# Locating a chosen band gap among crystals that contain gallium

Calculations with LDA, carried out in CP2K 2026.2 for one candidate after another, are used to find which of 11 crystals that contain gallium has a band gap of 0.39 eV within 0.09 eV. Geometries were taken from an earlier relaxation with PBE. The following table gives the mean atomic mass, known already, for all candidates.

| candidate | mean atomic mass (u) |
|---|---|
| Ga5AsP4 (Imm2) | 54.7 |
| Mn2Al2GaGe (P4mm) | 51.0 |
| Mn2Al4GaNi (Pmmm) | 43.3 |
| Al2GaBN4 (P3m1) | 23.8 |
| Mg2GaInO5 (P6_3/mmc) | 34.8 |
| ZnGa2O4 (spinel) | 38.4 |
| Ga6AsN5 (P31m) | 46.9 |
| Ga3Pb (Cu3Au type) | 104.1 |
| Ga3InAs4 (R3m) | 78.0 |
| Sc3Ga2N5 (I4/mmm) | 34.4 |
| CrGa4 (C2/m) | 66.2 |

Previous results for crystals that contain gallium indicate that a higher mean atomic mass mostly comes with a smaller band gap. Candidates are chosen with this in mind. We begin with Mn2Al4GaNi, which gives 0.00 eV. This is too low, so a crystal with a lower mean atomic mass comes next: Sc3Ga2N5, with 34.4 u. It gives 0.35 eV. Here the target of 0.39 eV is met, and the crystal in question has been found after two runs.